Matching a wanted minimum direct gap within crystals of space group Cm

Out of 12 crystals of space group Cm, we want the one with a minimum direct gap of 0.7 eV, within 0.1 eV. Candidates are calculated in turn with r2SCAN, using VASP. The crystal structures were relaxed beforehand with PBEsol, a different method from the one used here. Listed below is the known mean atomic mass for each of the candidates.

| candidate | mean atomic mass (u) |
|---|---|
| Al5GaP6 | 32.54 |
| AlB2N3 | 15.10 |
| Y4Sc2GaInN8 | 46.38 |
| Ge3PbTe4 | 116.94 |
| Sc2Al3BN6 | 22.14 |
| YSc5GaN7 | 34.39 |
| Y3Sc2InN6 | 46.29 |
| Ga5InN6 | 45.62 |
| Al5GaAs6 | 54.51 |
| Al5GaSb6 | 77.93 |
| Cd3HgS4 | 83.26 |
| Si3PbC4 | 42.44 |

In earlier results for crystals of space group Cm, the minimum direct gap was mostly smaller where the mean atomic mass was higher. This tells us which candidate to try next.

For Cd3HgS4, the first candidate, the minimum direct gap is 1.1 eV. Too high. We move to a higher mean atomic mass and take Ge3PbTe4, with 116.94 u, which gives 0.7 eV. The search stops with this crystal, since it is the one we were looking for.